**Notes on pressure and the target density of states near the Fermi level of NiCuRu (Fmm2)**

Question: at which pressure does the density of states near the Fermi level of NiCuRu (Fmm2) reach 1.342 states/eV per atom, within 0.008 states/eV per atom? Calculations with PBE in the unnamed code are used to find out. The available settings are 0, 5, 10 and 15 GPa, and no others can be run.

Run 1, at 0 GPa, yields 1.452 states/eV per atom.

First run used the outermost setting, and the value was too high. That leaves settings on one side only. Next: 10 GPa, which gives 1.342 states/eV per atom.

Target reached, and the search ends after two runs.